I search for the share of Mo replaced by Fe that gives Mo (bcc) a mean nearest-neighbour distance of 2.6935 Å, within 0.0100 Å. The runs use SevenNet-0 in SevenNet. I can run the calculations at 0, 25, 50, 75 and 100 % and at no other settings.

At 0 %, the first run comes out at 2.7430 Å. The first run was made at an extreme of the available settings, and the value obtained was too high. Only the settings on one side therefore remain, and 25 % is taken next. It gives 2.6920 Å. That meets the target: at 25 % the value is 2.6920 Å, after two runs in all.